Finding the biaxial strain in the (001) plane that gives SiO2 (rutile) a chosen minimum direct gap

We look for the biaxial strain in the (001) plane that brings the minimum direct gap of SiO2 (rutile) to 5.120 eV, with a tolerance of 0.020 eV, using PBEsol calculations in FLEUR MaX-R8.1. Structural relaxation was done beforehand, with PBE. The set of available settings is limited to -1.5, -0.75, 0, +0.75 and +1.5 %.

The first run, at +0.75 %, gives 4.882 eV. That value is too low, but a single run does not show in which direction to move. A second run at +1.5 % gives 4.780 eV. A straight line through the last two runs reaches the target at about -1.00 %. The nearest available setting is -0.75 %, which gives 5.108 eV. The target of 5.120 eV is met within the tolerance, and the search ends here.